## LaP (rock salt): the strain along [001] under uniaxial stress needed for a target transverse strain

Calculations with r2SCAN in the unnamed code determine at which strain along [001] under uniaxial stress the transverse strain of LaP (rock salt) reaches -0.11 %, to within 0.02 %. No setting other than -1.5, -0.75, +0.75 and +1.5 % can be run.

The first run, at -1.5 %, gives 0.23 %. The value so far is too high. Since a crystal that is stretched in one direction usually shrinks across it, the next run uses -0.75 %, which gives 0.12 %. Drawing a straight line through the last two points puts the target near +0.82 %. At +0.75 %, the nearest available setting, the value is -0.11 %. That result meets the target of -0.11 % within the tolerance. The search stops after three runs.